Calculations with PBEsol in GPAW are used to find the strain along [001] under uniaxial stress that gives CdTe (rock salt) a Fermi velocity of 6.03 ×10⁵ m/s, with a tolerance of 0.01 ×10⁵ m/s. Runs are available at -0.8, 0, +0.8 and +1.6 % and at no intermediate or further settings.

At 0 %, the first calculation gives 6.01 ×10⁵ m/s. The value is below the target, and the direction of change is not yet known, so a second run is done at +0.8 %, giving 5.97 ×10⁵ m/s. The value moved away from the target. The next run is therefore at -0.8 %, on the opposite side, and gives 6.03 ×10⁵ m/s. This is within the tolerance, so the search ends after three runs.